Using PET-MAD-S 1.6 in UPET 0.3.1, we work through 11 crystals of space group R3m that contain tellurium, one at a time, in search of a minimum optical phonon frequency of 10 cm⁻¹ within 2 cm⁻¹. The following table shows the volume per atom of each candidate, taken from earlier calculations.

| candidate | volume per atom (Å³) |
|---|---|
| ZnCd4Te5 | 33.821 |
| NaYTeSe | 28.436 |
| Zn2Cd2Te3Se | 30.174 |
| CuBiTe2 | 33.062 |
| Mg2Cd2Te3Se | 32.710 |
| LiPTe2 | 29.823 |
| AlCuTe2 | 27.529 |
| MgZnTe2 | 31.022 |
| GeSnTeSe | 28.474 |
| Zr4Te3SeS4 | 27.865 |
| Cd4HgTe5 | 35.267 |

The choice follows a trend from earlier results for crystals of space group R3m that contain tellurium: where the volume per atom is larger, the minimum optical phonon frequency is mostly lower.

We begin with AlCuTe2, which gives 47 cm⁻¹.

We continue with Zn2Cd2Te3Se, whose volume per atom is larger at 30.174 Å³, because the last result is too high. This yields 26 cm⁻¹.

A linear estimate from the last two results places the target near a volume per atom of 32.189 Å³. The nearest remaining candidate is Mg2Cd2Te3Se (32.710 Å³), which yields 25 cm⁻¹.

The result is too high. A larger volume per atom points to Cd4HgTe5, with 35.267 Å³, and the calculation gives 11 cm⁻¹.

With this value within the tolerance, the search has found its crystal after four runs.